# Search over share of S replaced by Se for a chosen mean nearest-neighbour distance of SnS2 (Fd-3m)

We want the share of S replaced by Se at which SnS2 (Fd-3m) has a mean nearest-neighbour distance of 2.574 Å, to within 0.004 Å. To find it we run PBEsol in the unnamed code at several settings. Calculations can be done at 0, 12.5, 50, 87.5 and 100 %, and at no other setting.

We start at 50 % and get 2.623 Å. That is too high, and a single run does not tell us which way to go, so we make a second run at 0 %. It gives 2.573 Å. That is within the tolerance, so the search ends here. For exactly 2.574 Å, interpolation between the runs gives about 1.0 %.